### Finding the strain along [010] under uniaxial stress that gives Si3SnO8 (C2/m) its wanted band gap

This search targets a band gap of 5.607 eV, within 0.020 eV, for Si3SnO8 (C2/m). The variable is the strain along [010] under uniaxial stress, and HSE06@PBE calculations in GPAW 26.7.0 supply each value. All calculations start from structures that PBEsol had already relaxed. Only the settings -3, -2, -1 and 0 % enter the calculations, so the answer must come from among them.

We begin at 0 % and obtain 5.365 eV.

Because the opening run already sits at the end of the range and falls short of the target, the search can only continue in one direction. The next run uses −1 % and yields 5.480 eV.

Drawing a straight line through the two latest results puts the target near −2.1 %. At −2 %, the closest setting on offer, the result is 5.599 eV.

With this result inside the tolerance, the search concludes.

The following table collects each run in turn, from first to last.

| strain (%) | band gap (eV) |
|---|---|
| 0 | 5.365 |
| −1 | 5.480 |
| −2 | 5.599 |